At which pressure does the lattice parameter a of BaCaHf2O6 (I-42m) come to 5.693 Å, to within 0.003 Å? This is answered here by SevenNet-0+D3(BJ) calculations using SevenNet 0.13.0. Calculations are available only at the settings 0, 1.5, 3 and 4.5 GPa.

At 0 GPa, a value of 5.737 Å is obtained. The current value being too high, the next setting is taken on the side indicated by the fact that pressure usually shortens the lattice parameters. At 1.5 GPa, 5.715 Å is found.

On a straight line through the last two results the target lies near 3.0 GPa. This is approximated by 3 GPa, which gives 5.694 Å. The target of 5.693 Å is thus reached within the tolerance, and the search ends here.